We look for the share of Si replaced by Ge at which Si3N4 (I-43d) has a formation energy of -0.194 eV/atom. A difference of 0.050 eV/atom is allowed. The runs use PBEsol in VASP. The available settings are 0, 16.7, 50, 83.3 and 100 %. Runs at any other setting are not possible.

At 16.7 %, the first run gives -1.005 eV/atom. This is too low. One run does not show which way to go, so we try 50 %. It gives -0.668 eV/atom. A linear estimate puts the target at about 97 %. We choose the nearest setting, 100 %. The run gives -0.160 eV/atom. The result lies within the tolerance of the target value. We stop.

The runs are summed up in the table that follows. They appear in the order in which they were made.

```
share replaced (%)  formation energy (eV/atom)
16.7                                    -1.005
50                                      -0.668
100                                     -0.160
```